Exercise: a search through crystals of space group R-3m for a chosen volume per atom

Which of 11 crystals of space group R-3m has a volume per atom of 25.5 Å³, within 0.7 Å³? We calculate the volume per atom with PBEsol in VASP, one candidate at a time.

Each candidate comes with a known mean atomic mass, shown in this table.

| candidate | mean atomic mass (u) |
|---|---|
| Ta7Cu6 | 127 |
| TlBi | 207 |
| CaMgO2 | 24 |
| Y4Te2Se | 99 |
| AlNiCu2 | 53 |
| Ta4Fe2IrOs | 152 |
| LiAgO2 | 37 |
| Ni2Cu2Ir | 87 |
| TlAuO2 | 108 |
| Ti5Al2C3 | 33 |
| YSc3As4 | 65 |

To choose the next candidate, we use a trend seen in earlier results for crystals of space group R-3m: those with a higher mean atomic mass mostly have a larger volume per atom. We start with TlAuO2. Its volume per atom is 14.2 Å³. The value is too low, so we choose TlBi, which has a higher mean atomic mass of 207 u. The calculation gives 29.8 Å³. Too high. Next is Ta4Fe2IrOs, whose mean atomic mass is lower, at 152 u. Its result is 15.1 Å³. This is where the search stops without a match. Going by the results so far and the rule we used to pick candidates, the crystal we want should have a mean atomic mass between 152 u and 207 u. None of the untried candidates falls in that window. The closest we got was TlBi, with 29.8 Å³.